Among 9 crystals of space group Fm-3m, we are looking for one whose band gap is 8.14 eV, to within 0.30 eV. Each candidate is calculated in turn with MS2 in GPAW 26.7.0. For each candidate, the mean nearest-neighbour distance is already known from earlier calculations. The values are collected in the following table.

```
candidate,mean nearest-neighbour distance (Å)
Cs2SiF6,2.0423
K2TaCl6,2.6445
BaSrTi2O6,2.1438
K2SiF6,1.9687
Ba2NiWO6,2.1327
Li3Au,2.7034
Li3Sb,2.8173
Ag2SiF6,1.9365
Rb2SiF6,2.0021
```

For crystals of space group Fm-3m, earlier results point to an opposite trend: a larger mean nearest-neighbour distance mostly means a smaller band gap. That trend guides our choice.

1. The search opens with Li3Sb, whose calculated band gap is 0.92 eV.
2. The result is below the target. We therefore move to a smaller mean nearest-neighbour distance and try Cs2SiF6 (2.0423 Å), which gives 7.75 eV.
3. A linear estimate from the last two results suggests a mean nearest-neighbour distance of roughly 1.9980 Å. Rb2SiF6, with 2.0021 Å, is the nearest candidate left, and its result is 7.83 eV.
4. Too low. The next candidate should have a smaller mean nearest-neighbour distance, so we pick K2SiF6, with 1.9687 Å, and get 8.09 eV.

This is the crystal that meets the target, found after four runs.